At which biaxial strain in the (0001) plane does the strain normal to the plane of B2PN (R3m) reach 0.401 %, within 0.040 %? We answered this with calculations using PBE in GPAW 26.7.0. Calculations are available only at -1.5, -0.75, +0.75 and +1.5 %, so the answer is limited to these settings.

A first calculation at -0.75 % yields 0.184 %. It is known that a crystal that is stretched in a plane usually gets thinner across it. As the value so far is too low, the search turned to -1.5 %, where the result was 0.374 %. This lies within the tolerance around the target of 0.401 %, so the search ends after two runs.